# Determination of the biaxial strain in the (0001) plane giving a set minimum direct gap for ZrHfTiPb3O9 (P3m1)

Task: find the biaxial strain in the (0001) plane at which ZrHfTiPb3O9 (P3m1) has a minimum direct gap of 4.77 eV (tolerance 0.02 eV). Method: PBE0, in VASP 6.6.1. The crystal structures were relaxed beforehand with r2SCAN. Runs can be made only at -1, 0, +1 and +2 %.

Run 1 (0 %): 4.89 eV.

The result exceeds the target. To find the direction, a second run is made at -1 %, giving 4.97 eV.

Going the other way, to +1 %: 4.80 eV.

The last step went the right way but not far enough, so +2 %, further on, is next. It gives 4.71 eV.

Search ended without a match. Adjacent settings +1 % and +2 % bracket 4.77 eV, yet neither is within the tolerance. The nearer result is that of +1 %, 4.80 eV. By linear interpolation, the target would be reached at about +1.3 %.